The aim was a density of 6.53 g/cm³ for Zn3FeC4 (Immm), to within 0.02 g/cm³, by adjusting the pressure. The calculations used PBE in SIESTA 5.4.2. It should be said that the calculations are restricted to 0, 4, 8 and 12 GPa.

At 0 GPa, the calculation gives 6.09 g/cm³. At this point the result is too low. It is known that pressure raises the density, so the search moves to 4 GPa. This gives 6.25 g/cm³. Drawing a straight line through the two most recent points puts the target near 11.0 GPa, so the next run is at 12 GPa, the closest setting available, and it yields 6.54 g/cm³. This lies within the tolerance, so the search ends here.